Finding the biaxial strain in the (10-10) plane that gives Nb5C2N3 (R-3m) a chosen density

The aim is to find the biaxial strain in the (10-10) plane at which Nb5C2N3 (R-3m) has a density of 8.092 g/cm³, to within 0.010 g/cm³. Each trial setting is calculated with PET-OMAD-S using UPET. Runs are available at 0, +1, +2 and +3 % and at no other settings.

The first run, at +3 %, gives 7.925 g/cm³. The value obtained so far is too low. Since stretching a crystal usually lowers its density, the next run uses +2 %, which gives 8.012 g/cm³.

The linear estimate from the last two runs is about +1.1 %. The nearest setting we can use is +1 %, and it gives 8.098 g/cm³. The result is close enough to the target of 8.092 g/cm³, and no further runs are needed.